The question is which of 11 films with (11-20) faces reaches an electron affinity of 3.855 eV, within 0.020 eV. Each candidate is calculated in turn, with PBE in Quantum ESPRESSO. Known values of band gap from earlier calculations are given in the table for each candidate.

```
candidate,crystal structure,film,band gap (eV)
GaAlSb2(11-20),P3m1,8.8 Å,0.96
LiBiO3(11-20),R-3c,5.5 Å,0.42
AlGa2InAs4(11-20),R3m,10.3 Å,0.86
Ga2SbP(11-20),P3m1,8.3 Å,1.08
HfAlN2F(11-20),P-6m2,6.6 Å,0.24
Mg2ZnHgTe4(11-20),R3m,4.6 Å,2.12
MgZnCdO3(11-20),P3m1,7.9 Å,0.92
Al5SbAs3P(11-20),R3m,8.2 Å,0.96
Al2GaIn2As5(11-20),R3m,4.2 Å,1.71
AlGaIn2Sb4(11-20),R3m,4.6 Å,1.12
YAgF4(11-20),R-3m,4.0 Å,2.87
```

Earlier data on films with (11-20) faces: band gap and electron affinity mostly move in opposite directions. So a larger band gap points to a smaller electron affinity. This guides the selection.

Run 1 is for Al2GaIn2As5(11-20). It gives 3.630 eV. The result is too low. Next is a crystal with a smaller band gap: AlGaIn2Sb4(11-20), with 1.12 eV. It gives 3.779 eV. A straight line through the last two results puts the target at a band gap of about 0.82 eV. Closest among those left is AlGa2InAs4(11-20) (0.86 eV), which gives 4.126 eV. A straight line through the last two results puts the target at a band gap of about 1.06 eV. Of the candidates left, Ga2SbP(11-20) comes nearest with 1.08 eV, and it gives 3.862 eV. It matches 3.855 eV within the tolerance. The search ends with this crystal.